Strain along [001] under uniaxial stress as a means to set the volume per atom of Ta2NbW2C5 (C2/m)

At which strain along [001] under uniaxial stress does the volume per atom of Ta2NbW2C5 (C2/m) come to 10.691 Å³, within 0.006 Å³? This is answered with PBEsol in GPAW 26.7.0. Runs are available only at -1.5, -0.75, 0, +0.75 and +1.5 %.

The first run, at 0 %, gives 10.664 Å³. The result so far is too low. Since stretching a crystal usually gives it more volume, the next setting is +1.5 %. It gives 10.726 Å³. A straight line through the last two points crosses the target at about +0.65 %. The run at +0.75 %, the nearest setting, gives 10.695 Å³. This lies close enough to the target of 10.691 Å³. The search stops after three runs.